This search looks for a crystal with an ionisation energy of 5.97 eV, within 0.04 eV, among 8 films that contain selenium. Each candidate in turn gets a BEEF-vdW calculation in VASP 6.6.1. A relaxation with HSE06 precedes these calculations and supplies the crystal structures.

For each candidate, earlier calculations supply the band gap, shown in the table that follows.

```
candidate	crystal structure	film	band gap (eV)
SrAlGaSe4(101)	P4/nbm	12.0 Å	1.946
InHgPSe(11-20)	R3m	6.3 Å	1.038
SnPb4TeSe4(010)	R3m	8.7 Å	0.943
Sr5TeSe4(001)	I4/m	6.3 Å	2.420
Zn4CdTe4Se(100)	Imm2	8.6 Å	1.659
Pb2TeSe(010)	C2/m	11.1 Å	0.292
Ba2HfSe4(100)	I4/mmm	12.8 Å	0.778
Mg2Cd3Te3Se2(010)	Cm	8.9 Å	1.842
```

The choice follows a trend in earlier results for films that contain selenium: where the band gap is larger, the ionisation energy is mostly higher as well. We start with Pb2TeSe(010), which gives 4.75 eV. To bring the result up toward the target, we choose a larger band gap: Mg2Cd3Te3Se2(010) with 1.842 eV, giving 5.84 eV. Joining the last two results by a straight line gives a band gap of roughly 2.027 eV. We take SrAlGaSe4(101) (1.946 eV), the nearest candidate left, and obtain 5.98 eV. The search therefore ends with this crystal as the one sought.